Adjusting share of Ti replaced by Nb to reach a target density in TiAl3 (Cu3Au type)

This section finds the share of Ti replaced by Nb at which the density of TiAl3 (Cu3Au type) comes to 4.1 g/cm³, within 0.1 g/cm³, using calculations with OFR2 in VASP. Calculations are available only at 0, 25, 50, 75 and 100 %.

The first run, at 75 %, gives 4.4 g/cm³.

The value is too high, and a single run does not tell which direction to take, so a second run follows at 100 %, giving 4.7 g/cm³.

Drawing a straight line through the last two results puts the target near 50 %. The run is made at 50 %, the nearest available setting, and gives 4.1 g/cm³.

That is close enough to the target of 4.1 g/cm³, and the search stops here.